**Screening crystals that contain nitrogen for a chosen minimum direct gap**

Which of 11 crystals that contain nitrogen reaches a minimum direct gap of 1.419 eV, within 0.100 eV? Each candidate is calculated in turn with SCAN in VASP 6.6.1. Earlier calculations give the volume per atom of each candidate, as listed in the table below.

```
candidate	structure	volume per atom (Å³)
InBN2	R3m	10.53
YAl6GaN8	C2/m	9.33
Hf3N4	Fd-3m	12.94
GaAlN2	R-3m	8.78
Al5InN6	P3m1	11.16
Sn3N4	P6_3/m	16.64
ScIn5N6	P31m	15.40
ScBN2	R3m	10.02
Ge3N4	I-43d	11.25
CaCN2	R-3m	14.36
LaN	rock salt	18.50
```

Among crystals that contain nitrogen, a larger volume per atom has mostly come with a smaller minimum direct gap in earlier results, which guides the selection.

The first candidate is YAl6GaN8, with a minimum direct gap of 3.402 eV. Too high. Moving to a larger volume per atom, the next candidate is Hf3N4 (12.94 Å³), which gives 1.394 eV. The result meets the target of 1.419 eV within the tolerance, so this is the crystal sought.